**Picking one of the crystals that contain tin by its maximum zone-centre phonon frequency without LO shift**

The question was which of 13 crystals that contain tin had a maximum zone-centre phonon frequency without LO shift of 225.6 cm⁻¹, within 20.0 cm⁻¹. We calculated the maximum zone-centre phonon frequency without LO shift one candidate at a time, with PBEsol in GPAW 26.7.0.

Earlier work had computed the mean nearest-neighbour distance for all candidates. The values follow.

| candidate | mean nearest-neighbour distance (Å) |
|---|---|
| Si3SnC4 (Pmm2) | 1.92 |
| MoSnSe4 (I-4) | 2.40 |
| Na2AgSn (F-43m) | 3.04 |
| GeSnTeSe (Cm) | 2.83 |
| TiSn3S8 (R-3m) | 2.50 |
| CuAuSn2 (P-3m1) | 2.66 |
| ZrSnO3 (P4mm) | 2.09 |
| Hg2Sn (antifluorite) | 2.98 |
| SnPbO3 (P4mm) | 2.13 |
| Ge2SnSe3 (P3m1) | 2.75 |
| Cu2AgSn (F-43m) | 2.72 |
| LiAg2Sn (Heusler) | 2.84 |
| GeSn2Te2Se (P3m1) | 2.94 |

The choice followed earlier results for crystals that contain tin. In these, the maximum zone-centre phonon frequency without LO shift was mostly lower where the mean nearest-neighbour distance was larger.

We started with MoSnSe4. It gave 318.6 cm⁻¹.

Above the target. A crystal with a larger mean nearest-neighbour distance was needed. We took TiSn3S8 (2.50 Å), which gave 331.3 cm⁻¹.

Against the rule of thumb, TiSn3S8 took us further from the target. Clearly mean nearest-neighbour distance was not the only factor. The search continued. As the result lies above the target, CuAuSn2 is chosen next for its larger mean nearest-neighbour distance of 2.66 Å. It yields 212.9 cm⁻¹.

That result lay within the tolerance. This was the crystal looked for, found after three runs.